**Finding the strain along [110] under uniaxial stress that gives LaAlO3 (cubic perovskite) a wanted transverse strain**

We want to find the strain along [110] under uniaxial stress at which LaAlO3 (cubic perovskite) attains a transverse strain of 0.3 %, to within 0.1 %. This is done with a series of calculations using PBE+D3(BJ) in CP2K 2026.2. Runs can be made at -3, -1.5, +1.5 and +3 %, but not at values in between or beyond these.

The first run, at +1.5 %, gives -0.3 %. The result up to this point is too low. It is known that a crystal that is stretched in one direction usually shrinks across it, so the setting has to be shifted accordingly, and with -1.5 % the calculation gives 0.3 %. With this result inside the tolerance, the search stops, having taken two runs in total.